Biaxial strain in the (111) plane needed for a target band gap of BP (zinc blende)

This search varies the biaxial strain in the (111) plane for BP (zinc blende). The target band gap is 0.56 eV, within 0.02 eV. Each run is a calculation with SOGGA in VASP 6.6.1. Runs are possible only at -3.6, -2.4, -1.2 and 0 %.

Run 1 is at 0 %. It gives 1.01 eV. The first run used a setting at one end of the range. Its value was too high. Only settings on one side remain. The next run uses -2.4 %. It gives 0.77 eV. A straight line through the last two runs reaches the target at about -4.5 %. The nearest available setting is -3.6 %. It gives 0.56 eV. This lies within the tolerance. The search is complete after three runs.